For Ge (diamond), the thickness of a hydrogen-capped film with (001) faces yielding an ionisation energy of 4.55 eV to within 0.05 eV is sought. PBE calculations with GPAW are used for this purpose. Only the settings 4.3, 8.5, 12.8 and 17.1 Å were accessible to the calculations.

At 8.5 Å, a value of 4.86 eV is obtained. The result is too high. Since a single run does not indicate which direction to take, a further calculation at 4.3 Å is made, yielding 5.48 eV. Since the previous step increased the deviation, a run on the opposite side, at 17.1 Å, is performed and gives 4.53 eV. The target of 4.55 eV is thus met within the tolerance, and no further runs were required.